Among 9 crystals of space group Cm, I looked for one with a minimum direct gap of 4.415 eV within 0.100 eV, calculating the minimum direct gap with SCAN in VASP 6.6.1 for one candidate at a time. The mean nearest-neighbour distance of every candidate is known from earlier calculations and is given in the following table.

```
candidate   mean nearest-neighbour distance (Å)
GaAl3N4                                  1.8919
KPTeH2O3                                 1.5546
Sc3Al2GaN6                               1.9601
AlInSe3                                  2.5130
AlInS3                                   2.3702
AlInO3                                   1.8884
Ge3SnTe4                                 2.8691
Al3BN4                                   1.7293
YAl3In4N8                                1.9938
```

For crystals of space group Cm, previous results indicate that the minimum direct gap is mostly smaller when the mean nearest-neighbour distance is larger. This guided my selection. I started the search with AlInSe3, whose minimum direct gap came out as 1.386 eV. That is too low. Moving to a smaller mean nearest-neighbour distance, I calculated Al3BN4, whose mean nearest-neighbour distance is 1.7293 Å, and found 4.529 eV. A linear estimate from the last two results places the target near a mean nearest-neighbour distance of 1.7577 Å. The nearest remaining candidate is AlInO3, with 1.8884 Å, which gave 2.741 eV. After three runs, the search ends without a match. The results so far, together with the rule that guided the search, place the wanted crystal at a mean nearest-neighbour distance between 1.7293 Å and 1.8884 Å, yet none of the untried candidates falls in that interval. The closest value I obtained was 4.529 eV, for Al3BN4.